**Searching crystals that contain chromium for a given maximum zone-centre phonon frequency without LO shift**

The task in this entry is to find, among 10 crystals that contain chromium, one whose maximum zone-centre phonon frequency without LO shift is 708.9 cm⁻¹ within 20.0 cm⁻¹. Each candidate is calculated separately with PET-OMat-S in UPET.

For each candidate, the table gives its bulk modulus from earlier calculations.

```
candidate,bulk modulus (GPa)
CrFeNiPt (P4mm),188.84
BaCrSb2 (I4/mmm),34.69
CrAl8Mo (C2/m),110.43
CrMoC2S2 (P2/m),125.66
Cr2AlN (P6_3/mmc),117.44
CrWMo6N8 (Pm),346.97
Ta2Cr3CN4 (Amm2),296.86
HfCrCN (P3m1),291.92
Cr3RuAs4 (P2/m),108.03
Cr3FeC4 (Pmmm),282.68
```

I choose candidates with the help of earlier results for crystals that contain chromium: in these, the bulk modulus and the maximum zone-centre phonon frequency without LO shift mostly rise together, so a higher bulk modulus points to a higher maximum zone-centre phonon frequency without LO shift.

1. A first calculation, for Cr3RuAs4, gives a maximum zone-centre phonon frequency without LO shift of 271.3 cm⁻¹.
2. Since the result lies below the target, I choose a candidate with a higher bulk modulus. It is Ta2Cr3CN4 (296.86 GPa), and the result is 724.6 cm⁻¹.

With this result the crystal matches the target, and I stop.